Progress on adjusting pressure to bring the density of CdO (rock salt) to a target value

We want to find the pressure at which the density of CdO (rock salt) comes to 8.34 g/cm³, to within 0.04 g/cm³, using SCAN calculations in GPAW. Only the settings 0, 4, 8 and 16 GPa are available for runs.

The first run, at 8 GPa, gives 8.62 g/cm³. Our current value was too high. Physics helps here: pressure raises the density. That fixes the side of the next setting, 0 GPa, and the run there gave 8.22 g/cm³.

From a linear estimate through the last two points, the target lies near 2.4 GPa. We ran the closest available setting, 4 GPa, and obtained 8.43 g/cm³. No available setting meets the tolerance. The neighbours 0 GPa and 4 GPa bracket the target of 8.34 g/cm³, yet both miss it. Of the two, 4 GPa comes closest with 8.43 g/cm³, and interpolating linearly between them puts the target near 2.3 GPa.